Which pressure brings SrCN2 (R-3m) to the wanted mean nearest-neighbour distance

To find the pressure at which the mean nearest-neighbour distance of SrCN2 (R-3m) comes to 1.563 Å (within 0.002 Å), I did a series of PBEsol calculations with VASP. The setup allows runs at 0, 2, 4, 6 and 8 GPa, but not at any other setting.

The first run, at 0 GPa, gave 1.580 Å. With the current value too high, and given that pressure usually brings the atoms closer together, the sensible next step was 2 GPa. It produced 1.571 Å.

The last two runs, joined by a straight line, point to roughly 3.8 GPa. I used 4 GPa, the closest available, and it gave 1.563 Å. With that, the target of 1.563 Å is met within the tolerance, and the search is done.